**Looking among crystals of space group I-4m2 that contain phosphorus for one with a given shear modulus**

Among 13 crystals of space group I-4m2 that contain phosphorus, which one reaches a shear modulus of 12.2 GPa, within 1.0 GPa? Candidates are calculated one by one with SevenNet-0 in SevenNet 0.13.0.

Earlier calculations give the formation energy of every candidate, listed below.

| candidate | formation energy (eV/atom) |
|---|---|
| Al3As2P | -0.5433 |
| LaYP2O8 | -3.0506 |
| Al5AsP4 | -0.6176 |
| AlB2AsP2 | -0.2184 |
| In5Sb3P2 | -0.1154 |
| BaNbMnP2 | -0.7372 |
| GaIn4As2P3 | -0.2420 |
| AlGa2P3 | -0.5012 |
| In3Sb2P | -0.1125 |
| In5As2P3 | -0.2184 |
| Ga5AsP4 | -0.4095 |
| Ga5SbP4 | -0.3424 |
| LaGdP2O8 | -3.0456 |

To pick the next candidate, it helps that earlier results for crystals of space group I-4m2 that contain phosphorus show the shear modulus mostly falling as the formation energy rises: a higher formation energy tends to mean a lower shear modulus.

For Al3As2P, the first candidate, the calculation gives 35.4 GPa. With the last result too high, In3Sb2P follows (formation energy -0.1125 eV/atom, which is higher), and it gives 12.6 GPa. This crystal matches 12.2 GPa within tolerance, which ends the search.